**Finding the biaxial strain in the (010) plane at which BaMgMnO3 (Imm2) reaches the wanted density**

I search for the biaxial strain in the (010) plane that gives BaMgMnO3 (Imm2) a density of 5.398 g/cm³, within 0.010 g/cm³. The runs use MACE-MPA-0+D3(BJ) in MACE. Keep in mind that the setup allows -3, -2, -1 and 0 % and nothing else.

Starting at -1 %, I get a value of 5.271 g/cm³. So far the value comes out too low. I choose -2 % next because stretching a crystal usually lowers its density, and it gives 5.336 g/cm³. The linear estimate from the last two runs puts the target at about -3.0 %. At -3 %, the closest setting I can use, the value is 5.400 g/cm³. It falls within the tolerance, which ends the search after three runs.